# Tuning Sr2HfTiO6 (P4/mmm) to a chosen lattice parameter a by varying the pressure

The question here is at which pressure the lattice parameter a of Sr2HfTiO6 (P4/mmm) reaches 5.53 Å, within 0.01 Å. We answer it with PBE calculations in Quantum ESPRESSO. Runs can be done at 0, 5, 10, 15 and 20 GPa, but not at any setting in between or beyond.

A first calculation at 15 GPa yields 5.56 Å. The current result is too high. Given that pressure usually shortens the lattice parameters, the setting 20 GPa is the sensible next step, and it yields 5.52 Å.

That falls close enough to 5.53 Å, and the search is done. For exactly 5.53 Å, interpolation between the runs gives a setting of about 18.75 GPa.